Take AgMo (Cmmm). Which biaxial strain in the (010) plane gives it a density of 10.873 g/cm³, to within 0.010 g/cm³? We'll find out by running PBEsol in VASP. We can't pick any setting we like. We can run at -2.4, -1.2, 0, +1.2 and +2.4 %, and only there.

First run: 0 %. Result: 10.783 g/cm³. The last value was too low. We know stretching a crystal usually lowers its density. That tells us the side to search. -1.2 % is next, and it gives 10.868 g/cm³. That is within the tolerance. We stop here.